The target is a minimum direct gap of 7.4 eV ± 0.2 eV. Among 10 crystals of two elements, candidates are calculated one by one using PBE0 (VASP 6.6.1). Geometries were taken from a preceding r2SCAN relaxation. The candidates and their known mean atomic mass:

| candidate | mean atomic mass (u) |
|---|---|
| ZnSe (P4_2/mnm) | 72.2 |
| ZnSe (zinc blende) | 72.2 |
| WSe3 (P4/ncc) | 105.2 |
| ZrO2 (P4_2/nmc) | 41.1 |
| FeSi (P2_13) | 42.0 |
| Ga2S3 (Imm2) | 47.1 |
| Ga2Te3 (Imm2) | 104.4 |
| ZrO2 (rutile) | 41.1 |
| KCl (rock salt) | 37.3 |
| Ta2O5 (Pmmn) | 63.1 |

The selection is guided by earlier results for crystals of two elements: in these, the minimum direct gap mostly falls as the mean atomic mass rises.

Starting with ZrO2 (rutile), the minimum direct gap is 6.0 eV.

The last value lies below the target. Moving to a lower mean atomic mass, KCl (37.3 u) is calculated, and 7.3 eV is obtained.

The crystal therefore matches the target of 7.4 eV within tolerance, after two runs.